Target: a density of 3.629 g/cm³ for CaGeH2O4 (I-42d), within 0.010 g/cm³, set by pressure. Runs use PBEsol in GPAW 26.7.0. Settings other than 0, 3, 6 and 9 GPa are not available.

First run: 6 GPa, with 3.837 g/cm³.

With the value too high and given that pressure raises the density, the next run uses 0 GPa. It gives 3.630 g/cm³. This meets the target within the tolerance, and no further runs are needed.